Runs with PBE0@PBE in GPAW were made to find the shear strain between [010] and [001] at which Ge3TeSeS (Cm) had a minimum direct gap of 1.395 eV, within 0.007 eV. These calculations started from structures that had already been relaxed with PBE. The workflow allowed runs at 0, +2.25, +4.5 and +6.75 % and at no other settings.

A first calculation was made at 0 %. The result was 1.471 eV.

A value that was too high came from the first run, which had used the setting at the end of the range. The search therefore continued with +2.25 % on the only side left, and this run gave 1.470 eV.

The change was in the right direction but too small. A run further on, at +6.75 %, gave 1.330 eV.

A linear estimate from the last two runs put the target at about +4.7 %, so the next run was made at the nearest available setting, +4.5 %. It gave 1.398 eV.

With the result within the tolerance around the target of 1.395 eV, the search was complete after four runs.

The table below lists every run described above, in the order in which it was carried out.

\begin{tabular}{lr}
\hline
strain (\%) & minimum direct gap (eV) \\
\hline
0 & 1.471 \\
2.25 & 1.470 \\
6.75 & 1.330 \\
4.5 & 1.398 \\
\hline
\end{tabular}